Among 14 sheets that contain hafnium, we look for one whose ionisation energy lies within 0.06 eV of 5.58 eV. The calculations use GPAW at the HSE06@PBE level, one candidate at a time. Structural relaxation was carried out separately, using PBE+D3(BJ), before the properties were calculated.

Values of band gap from earlier calculations are available for all candidates:

| candidate | form | band gap (eV) |
|---|---|---|
| Hf4Se3S5 | 3 layers | 1.560 |
| ZrHf2SeS5 | 2 layers | 1.720 |
| Hf2SnS6 | 2 layers | 1.926 |
| Zr2HfSe6 | single layer | 1.221 |
| ZrHfO4 | 2 layers | 6.304 |
| Hf3SeS5 | 2 layers | 1.740 |
| HfS2 | 3 layers | 2.017 |
| Hf3TeSe5 | single layer | 1.056 |
| ZrHfSn2S8 | 2 layers | 2.164 |
| HfPt2Se6 | 2 layers | 1.050 |
| HfS3 | single layer | 2.033 |
| ZrHf3Se7S | single layer | 1.312 |
| HfSn2SeS5 | single layer | 1.399 |
| ZrHfS4 | 4 layers | 1.889 |

Among sheets that contain hafnium, a larger band gap has mostly gone with a higher ionisation energy in earlier results. The search uses this to decide which candidate to try.

The first candidate is ZrHfO4, with a calculated ionisation energy of 9.05 eV.

Since the value is too high, Hf3TeSe5 is tried next because of its smaller band gap of 1.056 eV. Its result is 5.59 eV.

That matches the target within the tolerance, and the search stops.